Matching a wanted band gap within crystals of three elements

The task is to find a band gap of 4.810 eV, within 0.090 eV, among 8 crystals of three elements. Candidates are calculated one at a time using r2SCAN+rVV10 in VASP. Before these calculations, all structures were relaxed with a different method, PBEsol. We start from the mean atomic mass of each candidate, already available and shown below.

| candidate | structure | mean atomic mass (u) |
|---|---|---|
| LaCuSb2 | P4/nmm | 111.49 |
| Cu6PtIr | P-6m2 | 96.07 |
| YTaO4 | I4_1/a | 55.64 |
| Ga5BiSb4 | Cm | 104.46 |
| Cs2PtCl6 | Fm-3m | 74.84 |
| AlIn3P4 | I-42m | 61.92 |
| Fe2NiPt | Pmmm | 91.37 |
| ScAuSe2 | P3m1 | 99.97 |

Earlier results for crystals of three elements show that those with a higher mean atomic mass mostly have a smaller band gap. This guides the choice of candidates.

Starting with Ga5BiSb4, we obtain 0.000 eV. The result falls short of the target. We move to a lower mean atomic mass and take YTaO4 (55.64 u), which yields 4.831 eV. With this, the crystal that was looked for is found.